Task: among 10 crystals that contain nickel, find one with a mean nearest-neighbour distance of 2.2746 Å, within 0.0200 Å. I compute one candidate at a time, using PET-OMat-S in UPET.

The table gives the known mean atomic mass of every candidate.

```
candidate   structure  mean atomic mass (u)
NiCuAg4Sn2      P-4m2                 98.89
Ni3B             Pnma                 46.72
CoNiPt2           R3m                126.95
Fe2Ni3Au3        Pmmm                109.83
Dy2NiIr       Heusler                143.98
NiMo             R-3m                 77.32
NiRh2S4        spinel                 56.11
ZrNiGe2          Immm                 73.79
TiCo2NiSi2     P2_1/c                 46.77
FeCoNi           C2/m                 57.82
```

For crystals that contain nickel, I know from earlier results that the mean nearest-neighbour distance is mostly larger when the mean atomic mass is higher. I pick candidates accordingly. I begin with Dy2NiIr and get a mean nearest-neighbour distance of 2.9447 Å. Too high. Moving to a lower mean atomic mass, the next choice is NiRh2S4 (56.11 u), which yields 2.2479 Å. Linear estimate: the target lies near a mean atomic mass of 59.48 u. The closest remaining candidate is FeCoNi (57.82 u), which gives 2.4806 Å. The search did not find the crystal. I expect its mean atomic mass to be between 56.11 u and 57.82 u, given the results so far and the rule that guided the search. No untried candidate lies in that window. The nearest was NiRh2S4, at 2.2479 Å.